## Selecting a candidate by Debye temperature from crystals that contain barium

Using VASP 6.6.1 with PBEsol, 10 crystals that contain barium are screened one at a time for a Debye temperature of 368.37 K, within 10.00 K. From earlier calculations, the mean nearest-neighbour distance of each candidate is:

```
candidate      structure  mean nearest-neighbour distance (Å)
BaSrTaAlO6         F-43m                                2.112
BaNa2S2            P-3m1                                2.874
BaS3             P-42_1m                                2.358
BaSbPO2           P4/mmm                                2.382
BaTeS2           P-42_1m                                2.676
BaSrZnTeO6         F-43m                                2.136
Ba2TaBiO6          Fm-3m                                2.229
Ba2SrCl6           P-62m                                3.063
Ba2NbFeO6         P4/mmm                                2.138
Ba2SrAl3Ge3H3         R3                                2.138
```

For crystals that contain barium, earlier results link a larger mean nearest-neighbour distance to a lower Debye temperature in most cases. The choice of candidates follows that trend.

A first calculation for BaS3 returns 289.48 K. The value is below target. A smaller mean nearest-neighbour distance should help, so BaSrTaAlO6 (mean nearest-neighbour distance 2.112 Å) was run next and gives 561.89 K. From the last two results, a linear estimate calls for a mean nearest-neighbour distance of roughly 2.287 Å. Next is Ba2TaBiO6, with 2.229 Å, returning 361.51 K. Since this crystal fits, the search stops after three runs.